Goal: a density of 3.18 g/cm³ for SiC (wurtzite), within 0.01 g/cm³, by varying the biaxial strain in the (11-20) plane. All runs use MACE-MPA-0 in MACE. The available settings are -1.6, -0.8, 0, +0.8 and +1.6 %. Runs at other settings are not possible.

At 0 %, the first calculation gives 3.13 g/cm³. The current value is too low. Since stretching a crystal usually lowers its density, the next run uses −1.6 %, which gives 3.21 g/cm³. From a straight line through the last two results, the target lies near −1.00 %. At −0.8 %, the closest available setting, the result is 3.17 g/cm³. This is within the tolerance, so the search ends.

The following table gives every run in order of execution.

```
strain (%)  density (g/cm³)
0                      3.13
−1.6                   3.21
−0.8                   3.17
```